Finding the strain along [111] under uniaxial stress at which BaSrTi2O6 (Fm-3m) reaches a chosen volume per atom

Suppose we need BaSrTi2O6 (Fm-3m) with a volume per atom of 12.217 Å³, within 0.007 Å³. Which strain along [111] under uniaxial stress achieves this? Calculations with PBEsol in Quantum ESPRESSO will tell. Calculations are available only at the following settings: -0.75, 0, +0.75 and +1.5 %.

A first calculation at +1.5 % returns 12.314 Å³.

So far the result is too high. We know that stretching a crystal usually gives it more volume. Following that, the next run uses 0 % and yields 12.214 Å³.

This is within the tolerance, so the search ends.

For exactly 12.217 Å³, interpolation between the runs gives about +0.045 %.